Our goal is a density of 4.82 g/cm³ for NiPbCl4 (C2/m), within 0.01 g/cm³, and the setting we can change is the biaxial strain in the (100) plane. We find it by running rev-vdW-DF2 calculations in VASP. We cannot choose any setting we like here. The only ones we can run are -4.5, -3, -1.5 and 0 %.

We begin at 0 %. This first run gives 4.69 g/cm³. At this point the result is too low. Here a basic fact helps us: stretching a crystal usually lowers its density. Following it, we choose -1.5 % for the next run and obtain 4.75 g/cm³. A straight line through the last two runs reaches the target at about -3.3 %. The nearest setting available is -3 %, and it gives 4.82 g/cm³. This is close enough to the target of 4.82 g/cm³, so the search ends after three runs.

It helps to see all the runs side by side, so they are summarized below in the order in which they were done.

```json
[
  {"strain (%)": 0, "density (g/cm³)": 4.69},
  {"strain (%)": -1.5, "density (g/cm³)": 4.75},
  {"strain (%)": -3, "density (g/cm³)": 4.82}
]
```